## Determination of the pressure at which ZnGeSeC (I2_12_12_1) attains a specified density

This entry determines, by calculations with PET-OMat-S+D3(BJ) in UPET, the pressure that brings the density of ZnGeSeC (I2_12_12_1) to 5.971 g/cm³ within 0.050 g/cm³. Runs can be performed only at 0, 5, 10 and 20 GPa.

The initial run is made at 20 GPa and gives 6.585 g/cm³.

The last value was too high, and pressure raises the density. Accordingly, 10 GPa is tried next and yields 6.177 g/cm³.

Linear estimation from the last two runs suggests 5.0 GPa. Taking the nearest available setting, 5 GPa, one obtains 5.937 g/cm³.

The result meets the target within the tolerance, and the search stops here, after three runs.